## Lattice parameter c of Si7Ge (Cmm2) as a function of pressure

For Si7Ge (Cmm2), the pressure is sought that gives a lattice parameter c of 9.136 Å to within 0.010 Å. Each setting is evaluated with Tersoff in LAMMPS 22 Jul 2025. Runs can be carried out at 0, 1.5, 3 and 4.5 GPa, and at no other settings.

The search begins at 1.5 GPa, where the result is 9.262 Å. It is known that pressure usually shortens the lattice parameters. With the current value too high, the search therefore continues at 3 GPa, where the result is 9.198 Å. A straight line through the last two runs reaches the target at about 4.5 GPa. The nearest available setting is 4.5 GPa, which gives 9.136 Å. Since the target of 9.136 Å is met within the tolerance, the search stops here.